I looked for a crystal among 12 crystals of space group Cm with a density of 5.107 g/cm³, give or take 0.200 g/cm³. Each candidate was calculated in turn with PBE+D3(BJ) in VASP.

For each candidate the mean atomic mass is already known and given here.

| candidate | mean atomic mass (u) |
|---|---|
| GaB3As2N2 | 35.0 |
| HfSnSeS3 | 78.7 |
| GaIn2Se2S | 81.6 |
| TaMoTe2S2 | 99.4 |
| Al2GaB3N6 | 20.0 |
| TiSnSe3S | 72.6 |
| W3MoSe4S4 | 91.0 |
| Al2Ga4Se3S3 | 55.5 |
| InB5PN5 | 22.5 |
| Se7S | 73.1 |
| Mo3Te2S4 | 74.6 |
| TiPdMoS6 | 49.2 |

Among crystals of space group Cm, a higher mean atomic mass has mostly gone with a higher density in earlier results, so I let that guide which candidate to try. First candidate: Mo3Te2S4, with 6.391 g/cm³. Since the result is above the target, I picked Al2Ga4Se3S3, with a lower mean atomic mass of 55.5 u. Its result is 4.015 g/cm³. From a linear estimate over the last two runs, the mean atomic mass should be about 64.3 u. The closest remaining candidate is TiSnSe3S at 72.6 u, which gives 5.252 g/cm³. That matches the target of 5.107 g/cm³ within the tolerance, so this crystal is the one, found after three runs.